Selection among crystals that contain magnesium by electronic permittivity

The target is an electronic permittivity of 3.8, within 0.1. The candidates are 12 crystals that contain magnesium. One candidate at a time is calculated with PBEsol in VASP. Each candidate has a band gap from earlier calculations. These values are collected in the table.

| candidate | structure | band gap (eV) |
|---|---|---|
| MgH2 | Pnma | 1.7 |
| MgZn2SeS2 | Imm2 | 2.0 |
| MgTa2O6 | C2/m | 4.4 |
| MgAl4PbO8 | F-43m | 2.0 |
| Mg3ZnTe4 | P-43m | 1.8 |
| Mg2TiO4 | P-3m1 | 4.4 |
| SrMg2N2 | P4mm | 1.2 |
| MgHf2O5 | Cmcm | 4.8 |
| MgSiO3 | R3c | 5.4 |
| MgZn3Se4 | P-4m2 | 1.5 |
| MgAg2C2O6 | R-3 | 1.3 |
| MgSiO3 | Imm2 | 4.6 |

Earlier results for crystals that contain magnesium show a trend. Those with a larger band gap mostly have a lower electronic permittivity. This guides the choice of candidate. For MgZn3Se4, the first candidate, the electronic permittivity is 6.7. This is above the target. The next candidate should have a larger band gap. The choice is MgSiO3 (R3c) (5.4 eV), which gives 3.4. The last two results, joined by a straight line, suggest a band gap of about 4.9 eV. Among those left, MgHf2O5 (4.8 eV) is closest, and it gives 3.8. The crystal matches the target within the tolerance. No further candidates are needed.